Which of 13 crystals of 5 elements has a band gap of 0.631 eV, within 0.100 eV? The band gap is computed one candidate at a time with PBE in CP2K. The crystal structures used here were relaxed with PBEsol first.

For all candidates the mean atomic mass is known already:

```
candidate       structure  mean atomic mass (u)
BaSr2Sn4PbO12      P4/mmm                 59.33
CaH2CClO3            C2/m                 17.19
Ba4ZrTiSn2O12      I4/mmm                 55.89
CrWMoTeSe12            P4                 87.94
Cs4LiV2AgO8            Cm                 54.77
ScAlGaInN4           Imma                 39.06
LaScAlGaO6             R3                 37.66
Zr2TaNbC2N2            Pc                 63.54
NaTiSnBiO6             R3                 49.45
AlGaIn2Sb2As2        Fmm2                 89.96
ScIn2SbTe3Se3        Imm2                101.61
Cd3Hg3TeSe2S3        P31m                110.06
GaGe2Sb3Te4Se4         Cm                100.47
```

Going by past results for crystals of 5 elements, those with a higher mean atomic mass mostly show a smaller band gap, and the candidate is chosen accordingly.

I started with CrWMoTeSe12. Its band gap comes out as 0.000 eV. As the value fell short of the target, Zr2TaNbC2N2, whose mean atomic mass is lower at 63.54 u, was calculated next and gave 0.000 eV. Fell short. Next, Cs4LiV2AgO8, whose mean atomic mass is lower at 54.77 u, gives 3.128 eV. Linear estimate: the target sits at a mean atomic mass near 61.77 u. Of the remaining candidates, BaSr2Sn4PbO12 (59.33 u) is closest, giving 1.034 eV. Result: nothing found. To reach 0.631 eV, the crystal would need a mean atomic mass in the range 59.33 u to 63.54 u, judging by the runs so far and the search rule. None of the candidates not yet tried lies there. The closest was BaSr2Sn4PbO12, with 1.034 eV.